# Search among crystals of space group Immm that contain tin for a given lattice parameter b

Using PBE+U in VASP 6.6.1, candidates from 9 crystals of space group Immm that contain tin are calculated in turn to find a lattice parameter b of 9.71 Å, within 0.10 Å.

Each candidate is listed with its mean atomic mass, which is already known.

```
candidate    mean atomic mass (u)
SmEu2Ru6Sn5                118.16
Eu2TmFe6Sn5                100.11
Mn6SnO8                     38.42
Cr2In6SnO8                  61.15
Eu3Co6Sn5                  100.22
Gd3Co6Sn5                  101.35
Eu2DyFe6Sn5                 99.65
GdY2Zn4Sn4                  97.40
GdTbOs2Sn4                 146.44
```

The choice follows earlier results for crystals of space group Immm that contain tin: those with a higher mean atomic mass mostly have a larger lattice parameter b as well.

A first calculation for Cr2In6SnO8 gives 7.33 Å.

To raise the result, the next crystal has a higher mean atomic mass: SmEu2Ru6Sn5, at 118.16 u. Its calculation gives 9.92 Å.

Linear estimate from the last two results: a mean atomic mass of about 113.54 u. Next is Gd3Co6Sn5 (101.35 u), the closest left, with 9.76 Å.

Close enough to 9.71 Å, so this crystal is the one looked for.